This section determines the biaxial strain in the (001) plane at which AlInSbAs (Pmm2) has an in-plane stress of -0.73 GPa, to within 0.08 GPa, using PBEsol calculations in CP2K 2026.2. I could run the calculations only at the following settings: -1, -0.5, +0.5 and +1 %.

A first run at +1 % resulted in 0.73 GPa.

It is known that more stretching needs more tensile stress. Because the current value was too high, this pointed to -0.5 % as the next setting, and the run there gave -0.38 GPa.

A linear estimate from the last two results puts the target near -0.97 %. I used the closest available setting, -1 %, which gave -0.78 GPa.

With this value inside the tolerance, I ended the search, having made three runs.